This search seeks the pressure for which TaNb3N4 (R-3m) has a volume per atom of 10.99 Å³, with a tolerance of 0.01 Å³. Each run is a MACE-MPA-0 calculation performed in MACE. Within this study, a crystal can be evaluated at 0, 1.5, 3 and 4.5 GPa only.

The search begins at 0 GPa, where the result is 11.04 Å³. The result up to this point is too high. Given that pressure lowers the volume per atom, the setting 1.5 GPa is examined next. It gives 10.99 Å³. This agrees with the target of 10.99 Å³ within the tolerance, and the search ends after two runs.